# Finding the pressure that gives Sn2SeS3 (P3m1) the wanted minimum direct gap

I want to know at which pressure the minimum direct gap of Sn2SeS3 (P3m1) comes to 1.45 eV, within 0.01 eV. To find out, I run r2SCAN+D3(BJ) calculations in GPAW. The settings at which I am able to carry out runs are 0, 1, 2 and 4 GPa.

The first run, at 0 GPa, gives 1.49 eV.

At the extreme setting I started from, the result was too high. With just one direction left open, 1 GPa is next, and it gives 1.45 eV.

That is close enough to the target of 1.45 eV, and I stop after two runs.